Among 8 films with (110) faces, one with a maximum atomic spin moment of 0.77 μB is wanted. Results within 0.10 μB count as a match. The maximum atomic spin moment comes from LDA calculations in Quantum ESPRESSO 7.5, done for one candidate after another. The atomic positions and cells were relaxed with PBE beforehand.

For each candidate, the density of states near the Fermi level is already known from earlier work. The table shows these values.

| candidate | crystal structure | film | DOS within 0.2 eV of the Fermi level (states/eV per atom) |
|---|---|---|---|
| VCrBC(110) | – | 8 Å, Cr at the surface | 0.71 |
| AlFe(110) | CsCl type | 10.2 Å | 1.05 |
| FeNi2(110) | I4/mmm | 8.9 Å | 1.02 |
| Fe2CoAu(110) | Pmmm | 6.5 Å | 1.09 |
| MnO(110) | rock salt | 9.4 Å | 0.66 |
| NiPt(110) | P4/mmm | 9.6 Å | 1.70 |
| MnNi2Si(110) | – | 8 Å, Mn at the surface | 0.61 |
| MnFeNi4Si2(110) | – | 8 Å, Fe at the surface | 0.91 |

We use a trend to guide the search. For films with (110) faces, earlier results link a higher density of states near the Fermi level to a smaller maximum atomic spin moment in most cases. First, FeNi2(110) is calculated. The result is 2.95 μB. This is too high. The next choice is NiPt(110), which has a higher density of states near the Fermi level of 1.70 states/eV per atom. Its result is 0.83 μB. The target of 0.77 μB is met within the tolerance. The search over crystals took two runs.